At what pressure does the density of HfN (rock salt) reach 14.37 g/cm³, within 0.04 g/cm³? Calculations with r2SCAN in VASP 6.6.1 answer this. The settings that can be computed are 0, 5, 10 and 20 GPa.

First run: 13.92 g/cm³ at 0 GPa. The last result was too low. The choice of the next setting follows from the fact that pressure raises the density. That setting is 5 GPa. It yields 14.16 g/cm³.

A straight line through the last two runs reaches the target at about 9.4 GPa. The nearest available setting is 10 GPa. It gives 14.38 g/cm³. This lies close enough to the target of 14.37 g/cm³. The search stops after three runs.

Runs, in the order performed:

```json
[
  {"pressure (GPa)": 0, "density (g/cm³)": 13.92},
  {"pressure (GPa)": 5, "density (g/cm³)": 14.16},
  {"pressure (GPa)": 10, "density (g/cm³)": 14.38}
]
```